## Matching a wanted density within crystals of two elements

One candidate at a time, r2SCAN calculations in VASP give the density of 13 crystals of two elements, until one reaches 13.5 g/cm³ within 0.4 g/cm³. Below, the mean atomic mass is listed for each candidate. These values are already known.

```
candidate    structure  mean atomic mass (u)
SrSi              Cmcm                 57.85
Ba2Be           I4/mmm                 94.56
PtTe         NiAs type                161.34
BC5               P3m1                 11.81
WS2        cubic Laves                 82.65
Si3B        Cu3Au type                 23.77
CuAu            P4/mmm                130.26
PbSe          wurtzite                143.09
ZrHg3       Cu3Au type                173.25
MoTe2         fluorite                117.05
LiBe         rock salt                  7.98
PtSb2             Pnnm                146.20
InBi            P4/nmm                161.90
```

The choice of candidate follows a pattern seen earlier for crystals of two elements. Where the mean atomic mass is higher, the density is mostly higher as well.

First comes SrSi, whose density is 3.5 g/cm³. Since the value falls short of the target, ZrHg3 follows, with a higher mean atomic mass of 173.25 u. It yields 13.3 g/cm³. Its value matches the target of 13.5 g/cm³ within the tolerance, so this is the crystal the search looked for.